Co7Ir3 (P3m1): density controlled by biaxial strain in the (0001) plane

The target is a density of 14.02 g/cm³ for Co7Ir3 (P3m1), to within 0.01 g/cm³. The setting varied is biaxial strain in the (0001) plane, and each run uses PBEsol in VASP 6.6.1. Runs exist for -0.5, 0, +0.5 and +1 % only.

A first calculation at +1 % returns 13.74 g/cm³. It is known that stretching a crystal usually lowers its density. With the current value too low, the next run uses 0 % and yields 13.93 g/cm³. A straight line through the last two runs reaches the target at about −0.47 %. The nearest available setting is −0.5 %, which gives 14.02 g/cm³. With that, the result lies within the tolerance, and the search stops after three runs.